Al2SbAs (P4/mmm): finding the strain along [110] under uniaxial stress that gives the wanted volume per atom

At what strain along [110] under uniaxial stress does the volume per atom of Al2SbAs (P4/mmm) reach 20.88 Å³, within 0.02 Å³? We answer this with PBEsol calculations in the unnamed code. Only a fixed set of settings can be run: -1.2, 0, +1.2 and +2.4 %.

The first try is at −1.2 %, and it gives 20.58 Å³. The last value was too low. Since stretching a crystal usually gives it more volume, the right move is toward +1.2 %. The result there is 20.87 Å³. That falls within the tolerance. We are done after two runs.